We want a minimum direct gap of 1.69 eV for YBiSbBrO4 (I4/mmm), within 0.01 eV. The setting to change is the biaxial strain in the (001) plane. All runs are r2SCAN+SOC calculations in the unnamed code. The structures used here come from an earlier relaxation with PBEsol. We can only run the calculation at -0.75, 0, +0.75 and +1.5 %. No other settings are available.

Our first calculation is at 0 %. It yields 1.83 eV. This is too high. One run does not show which way to go, so we try -0.75 %. It gives 1.90 eV. We draw a straight line through the last two results. It meets the target near +1.50 %. We run at +1.5 %, the closest setting, and get 1.69 eV. This is close enough to 1.69 eV. The search ends after three runs.